We look for the pressure at which Zr2HfTiO8 (P-4m2) has a lattice parameter a of 3.4641 Å, within 0.0030 Å, using PBEsol in VASP 6.6.1. The set of possible settings is limited to 0, 4, 8 and 16 GPa.

The first run, at 0 GPa, gives 3.5286 Å.
The value so far is too high. Since pressure usually shortens the lattice parameters, the next run uses 4 GPa, which gives 3.5106 Å.
A straight line through the two latest results hits the target at about 14.3 GPa. The closest setting is 16 GPa, with a result of 3.4636 Å.
This result is close enough to 3.4641 Å, so we stop here.